At what strain along [11-20] under uniaxial stress does the mean nearest-neighbour distance of AlN (wurtzite) come to 1.897 Å, within 0.001 Å? This is settled by calculations with PBE in VASP. Calculations are available only at -2.25, -1.5, -0.75 and 0 %.

Starting at -2.25 %, the result is 1.889 Å. The result is too low, and because stretching a crystal usually moves its atoms apart, the search moves to -0.75 %, where the value is 1.897 Å. With this value inside the tolerance, no further runs are needed.